The band gap of Hf2SiSnO8 (I-4m2) depends on the biaxial strain in the (100) plane, and PBEsol runs in VASP are used to find where it reaches 2.645 eV, within 0.040 eV. Calculations can be performed at 0, +1.5, +3 and +4.5 % only.

A first calculation at +3 % gives 2.851 eV. Too high, but a single run cannot show which way to move. The second run, at +1.5 %, yields 3.091 eV. A straight line through the last two runs reaches the target at about +4.3 %. The nearest available setting is +4.5 %, which gives 2.672 eV. That lies within the tolerance, which ends the search.

The following table records every run in the sequence in which it was carried out.

<table>
<tr><th>strain (%)</th><th>band gap (eV)</th></tr>
<tr><td>3</td><td>2.851</td></tr>
<tr><td>1.5</td><td>3.091</td></tr>
<tr><td>4.5</td><td>2.672</td></tr>
</table>